# Worked example: the share of In replaced by Ga at which InSb (zinc blende) reaches a given lattice parameter a

At what share of In replaced by Ga does the lattice parameter a of InSb (zinc blende) reach 6.046 Å, to within 0.020 Å? We answer this with calculations using LDA in VASP. We are restricted to the settings 0, 25, 50, 75 and 100 %, since runs are possible at these and at no others.

The opening run is made at 50 %, and it returns 6.263 Å. We are above the target, but with only one point we cannot say which way to move. A run at 75 % gives 6.163 Å. The direction was correct but the distance too small, so 100 % comes next, giving 6.057 Å. That result is close enough to the target of 6.046 Å, and the search ends after three runs.